## Searching crystals that contain cadmium for a chosen mean nearest-neighbour distance

The search is for one of 10 crystals that contain cadmium with a mean nearest-neighbour distance of 1.997 Å, give or take 0.040 Å. Each candidate is calculated in turn with PBE in VASP.

Here is the known mean atomic mass for each candidate:

```
candidate         mean atomic mass (u)
CdSnTeSe (Cm)                   109.42
CdPbTe2 (Pmn2_1)                143.70
Cd3Te2Se (Cm)                   111.90
Zn2CdSnO4 (Pm)                   53.23
In2Cd3SiO8 (Cm)                  51.64
CdSiGeSnO7 (P1)                  40.35
Na2CdGe (F-43m)                  57.75
Li2CdPt (F-43m)                  80.34
ZnCd2Te2S (P3m1)                 96.24
CdZnS2 (P4/mmm)                  60.48
```

Previous results give us a rule of thumb for crystals that contain cadmium. When their mean atomic mass is higher, their mean nearest-neighbour distance is mostly larger too, and this guides the choice. First up is CdSiGeSnO7, and its mean nearest-neighbour distance is 1.775 Å. The value lies below the target. A crystal with a higher mean atomic mass should help, so Na2CdGe (57.75 u) is next, giving 3.068 Å. On a straight line through the last two results, the target falls at a mean atomic mass of about 43.34 u. So we try In2Cd3SiO8, the closest one left at 51.64 u, and get 2.019 Å. So this is the crystal we set out to find, and it took three runs to get there.